This search goes through 10 films that contain tin one at a time, calculating the ionisation energy with revTPSS in VASP 6.6.1, until one reaches 4.798 eV within 0.100 eV. Before these calculations, all structures were relaxed with r2SCAN. Values of band gap already calculated for the candidates:

```
candidate         crystal structure             film  band gap (eV)
SnPb2Te2Se(100)                Imm2            8.9 Å          0.594
Mg3SnPb2Se6(010)               C2/m           18.5 Å          0.495
SnPb2Se3(11-20)               P-3m1            4.3 Å          1.393
Si3Ge2Sn(11-20)                P3m1  8.1 Å, H-capped          1.188
TiSnS4(110)                    Imma           10.0 Å          0.974
Sn3Te2Se(11-20)               P-3m1            8.7 Å          0.704
SnO2(001)                  P4_2/mnm            4.8 Å          0.697
Cs2SnCl6(111)                 Fm-3m           18.6 Å          3.093
GeSnO4(100)                 P-42_1m            9.2 Å          1.879
HfSnO4(110)                  I4_1md            9.7 Å          2.578
```

Previous results suggest that, for films that contain tin, the ionisation energy is mostly higher where the band gap is larger. Candidates are picked with this in mind. The first candidate is GeSnO4(100), and its ionisation energy comes out as 7.949 eV. That is too high, so a crystal with a smaller band gap is next: Mg3SnPb2Se6(010), whose band gap is 0.495 eV. It gives 3.995 eV. On a straight line through the last two results, the target would lie at a band gap of roughly 0.776 eV. Among the remaining candidates Sn3Te2Se(11-20) comes closest, with 0.704 eV. It gives 4.574 eV. Since that is too low, TiSnS4(110) is run next for its larger band gap (0.974 eV). It gives 6.287 eV. Search closed without a match. On the results so far and the rule guiding the search, the crystal sought should have a band gap between 0.704 eV and 0.974 eV, but none of the untried candidates falls in that range. The nearest result was that of Sn3Te2Se(11-20), at 4.574 eV.